## Picking from crystals of space group F222 the crystal closest to a target lattice parameter a

Which of these 10 crystals of space group F222 has a lattice parameter a of 5.04 Å, within 0.02 Å? We find out by calculating one candidate after another with SevenNet-0 in SevenNet.

Known beforehand, the mean atomic mass of the candidates:

```
candidate,mean atomic mass (u)
TiNiSi2Ge2,51
TiMoSi2Ge2,58
Hf3Co4Ni2Si6,70
ScVGe4,64
TiNbSi4,42
VNiSi2Ge2,52
HfCoNiSi2,70
TiVSi4,35
TiSiGe,50
TiNbGe4,72
```

In earlier results for crystals of space group F222, mean atomic mass and lattice parameter a mostly rise together: a higher mean atomic mass, a larger lattice parameter a. That tells us where to look.

1. First candidate: TiSiGe. Its lattice parameter a comes out at 4.94 Å.
2. Too low, so we go to a higher mean atomic mass: TiMoSi2Ge2 (58 u), which gives 4.85 Å.
3. The result for TiMoSi2Ge2 moved away from the target, against the rule of thumb. So the mean atomic mass is not all that counts. The search goes on. Since that is too low, we pick a crystal with a higher mean atomic mass, namely Hf3Co4Ni2Si6 at 70 u. It gives 5.31 Å.
4. The last two results, on a straight line, point to a mean atomic mass of about 63 u. ScVGe4 is closest with 64 u and gives 5.05 Å.

That settles it. This crystal is the one looked for.